Our goal is a crystal with a band gap of 1.065 eV, within 0.200 eV, chosen from 10 crystals of space group F-43m. The calculations use HSE06@PBE in GPAW, and we run them for one candidate at a time. The crystal structures used here were relaxed beforehand with a different method, PBEsol. Before we start, it helps to look at the known mean atomic mass of each candidate, listed below.

| candidate | mean atomic mass (u) |
|---|---|
| MgZnAl4Te8 | 87.0 |
| Li6AsClO5 | 17.8 |
| SrCaHfGeO6 | 47.5 |
| CsKSiF6 | 34.9 |
| AlInAs2 | 72.9 |
| BaSrZrPbO6 | 61.9 |
| GaAlSb2 | 85.1 |
| Cd4SiSnO8 | 51.7 |
| CsRbInAgCl6 | 65.4 |
| TlAgGeF6 | 55.4 |

Among crystals of space group F-43m, a higher mean atomic mass mostly goes together with a smaller band gap, as earlier results show. This gives us a useful hint for choosing the next candidate.

The first candidate is Cd4SiSnO8. Its band gap comes out as 2.143 eV. Since the value exceeds the target, the next candidate should have a higher mean atomic mass. The calculation for BaSrZrPbO6, whose mean atomic mass is 61.9 u, gives 4.200 eV. With BaSrZrPbO6, the value went the wrong way, even though the rule of thumb suggested otherwise. This shows that the mean atomic mass alone does not decide the result. The search goes on. To bring the value down, a crystal with a higher mean atomic mass is needed. MgZnAl4Te8, with a mean atomic mass of 87.0 u, gives 1.174 eV. The result for MgZnAl4Te8, 1.174 eV, meets the target of 1.065 eV. The search is finished after three runs.